Goal: find, among 11 crystals that contain germanium, a crystal with a minimum direct gap of 4.2 eV, within 0.2 eV. We run r2SCAN+rVV10 in the unnamed code on one candidate at a time. For the structures, we started from ones relaxed with PBEsol. Here's the mean atomic mass of each candidate, which we already know:

| candidate | structure | mean atomic mass (u) |
|---|---|---|
| SiGe2SnO8 | P-1 | 35.00 |
| CrAg6GeS8 | Pm | 64.27 |
| Li2WGeO6 | P4/m | 36.63 |
| Ag6WGeS8 | Pm | 72.51 |
| Sr2TiGeO6 | P-3m1 | 39.17 |
| SiGeN2O | P2_1 | 28.95 |
| SiGe9 | R3m | 68.18 |
| Hf3GeO8 | C2 | 61.34 |
| Ge2PbTe2Se | P1 | 114.44 |
| Si2Ge | Cm | 42.93 |
| Ge2SnTe2Se | P1 | 99.69 |

Here's a helpful pattern: among crystals that contain germanium, the mean atomic mass and the minimum direct gap tend to move in opposite directions. A higher mean atomic mass mostly means a smaller minimum direct gap. Our first calculation is for Ag6WGeS8, and it gives 1.3 eV. This is too low. A crystal with a lower mean atomic mass is next. This is SiGeN2O, with a mean atomic mass of 28.95 u. It gives 4.3 eV. That's within the tolerance of the target, so we have found our crystal.